The aim is to locate the strain along [11-20] under uniaxial stress for which Sc4InN5 (R-3m) has a minimum direct gap of 1.201 eV, accurate to 0.007 eV, and Quantum ESPRESSO calculations at the PBEsol level serve this purpose. Only the settings -1.5, -0.75, 0, +0.75 and +1.5 % are accessible to the calculations, which restricts the comparison to these points.

Starting at 0 %, one obtains 1.336 eV. This value is too high, and since a single run cannot show which direction to take, a second run is made at +1.5 %, giving 1.342 eV. Reversing direction after a step the wrong way, the search continues at -0.75 % and obtains 1.270 eV. Continuing in the same direction, the next run at -1.5 % returns 1.203 eV. This lies within the tolerance, and the search ended there.

All of the runs mentioned in this section appear in the table below, listed in the order they were performed.

| strain (%) | minimum direct gap (eV) |
|---|---|
| 0 | 1.336 |
| 1.5 | 1.342 |
| -0.75 | 1.270 |
| -1.5 | 1.203 |